### Searching among crystals that contain oxygen for a set value of minimum direct gap

This search covers 12 crystals that contain oxygen. The target is a minimum direct gap of 3.44 eV, within 0.10 eV. vdW-DF2 calculations in SIESTA are run for one candidate at a time. The crystal structures were relaxed beforehand with PBE. The known mean atomic mass of each candidate is given in the following table.

```
candidate  structure  mean atomic mass (u)
SnO2          P3_121                 50.24
ScNbO4         P-4m2                 33.64
ZnGa4CdO8      F-43m                 41.76
SiO2          P3_121                 20.03
LuNbO4         P-4m2                 55.31
ScGaIn2O6         R3                 44.03
ZnIn4CdO8      F-43m                 54.65
GeO2          P3_121                 34.88
LaSc2BiO6      P-3m1                 53.38
MgZnAl4O8      F-43m                 23.26
Zn3CdO4         Amm2                 46.57
LiNbO3           R3c                 29.57
```

For crystals that contain oxygen, earlier results link the mean atomic mass and the minimum direct gap. Where the mean atomic mass is higher, the minimum direct gap is mostly smaller. This guides the selection.

Candidate one is ScGaIn2O6. Its calculated minimum direct gap is 2.29 eV.

The result falls short of the target. So we choose GeO2, whose mean atomic mass is lower at 34.88 u. Its result is 2.92 eV.

A straight line through the last two results puts the target at a mean atomic mass of about 27.33 u. Of the crystals left, LiNbO3 comes nearest with 29.57 u, and it gives 3.48 eV.

This crystal meets the requirement. The search ends after three runs.